# Crystals that contain oxygen: screening by effective electron mass

Among 15 crystals that contain oxygen, the one with an effective electron mass of 0.33 mₑ, within 0.04 mₑ, is sought. Candidates are calculated one after another with PBEsol, using VASP 6.6.1.

The candidates and their minimum direct gaps, taken from earlier calculations, are as follows.

```
candidate           minimum direct gap (eV)
Ca3Ti2SnO9 (Cmmm)                      2.73
LaYH6O6 (P-6)                          3.70
Y2ZrSiO7 (Cm)                          4.75
Hf3SiO8 (I-42m)                        4.80
Hf3SnO8 (Fmm2)                         3.76
RbHf2InO6 (P4/mmm)                     1.61
SrTi2PbO6 (Imm2)                       2.16
BaZr3Pb2O9 (Amm2)                      3.36
ScBiO3 (R3c)                           3.15
RbLaSn2O6 (I-42m)                      1.49
Na2MgGeO4 (Pmm2)                       0.34
Ca2MgCd2HgO6 (Cm)                      0.83
ZrHf3O8 (P-43m)                        4.33
CaTeO4 (I4_1/a)                        2.04
ScAsO4 (Cmmm)                          0.78
```

Earlier results for crystals that contain oxygen show that a larger minimum direct gap mostly goes with a larger effective electron mass. This tendency guided the choice of candidates.

The first calculation, for ScBiO3, yields an effective electron mass of 0.73 mₑ.

Since the result is too high, RbLaSn2O6 is chosen next for its smaller minimum direct gap of 1.49 eV. Its calculated value is 0.33 mₑ.

This crystal is therefore the one sought.